Selecting a crystal by band gap from among crystals of space group I-4

Target: a band gap of 2.46 eV, within 0.10 eV, among 9 crystals of space group I-4. Candidates are calculated sequentially with PBE in VASP 6.6.1. The crystal structures were relaxed beforehand with PBEsol.

For all candidates, the mean atomic mass is available in advance:

| candidate | mean atomic mass (u) |
|---|---|
| Li2CdSiSe4 | 58.78 |
| BPO4 | 17.63 |
| MgGa2GeN4 | 36.55 |
| CsP4F13 | 27.99 |
| Cu2ZnSnSe4 | 78.38 |
| Al4As3PO16 | 25.82 |
| CsAs4F13 | 37.75 |
| CsSb4F13 | 48.16 |
| AlAsO4 | 27.65 |

Earlier results for crystals of space group I-4 show that those with a higher mean atomic mass mostly have a smaller band gap, and this guides the choice of the next candidate.

The first candidate is CsSb4F13, with a calculated band gap of 4.62 eV.

Too high. The next choice is Li2CdSiSe4, whose mean atomic mass of 58.78 u is higher, and it yields 2.48 eV.

This is the crystal the search was looking for, so it ends here.